The question is which biaxial strain in the (10-10) plane brings the minimum direct gap of Mg2TiSiO6 (R3) to 3.457 eV, within 0.005 eV. Calculations with LDA in SIESTA answer it. All crystal structures come from an earlier relaxation with r2SCAN. The set of possible settings is limited to -1.6, -0.8, 0, +0.8 and +1.6 %.

Starting at 0 % yields 3.433 eV. That is too low. The direction is not yet clear, so a second run follows at +0.8 %. It gives 3.398 eV. The linear estimate from the last two runs is about -0.55 %. The closest setting on offer is -0.8 %. The result is 3.456 eV. The value falls inside the tolerance. The search took three runs in all.